For PdSeS (P2_1/c), I want the share of Pd replaced by Pt that puts the band gap at 0.505 eV, within 0.040 eV. The runs use revPBE in PySCF. The geometries used here had been relaxed with PBEsol in advance. Runs were possible only at 0, 50, 75 and 100 %, so the answer is limited to these settings.

The first run, at 0 %, gives 0.000 eV.
The first run uses the setting at one end of the range and gives a value that is too low. Only settings on one side remain, so 75 % comes next. It gives 0.597 eV.
The target lies between the results at 0 % and 75 %, so I try 50 %, which lies between them. It gives 0.397 eV.
I could not find a setting within the tolerance. 50 % and 75 % are adjacent settings whose results bracket 0.505 eV, yet both miss it. 75 % comes closest, at 0.597 eV. Interpolating linearly between them puts the target at about 64 %.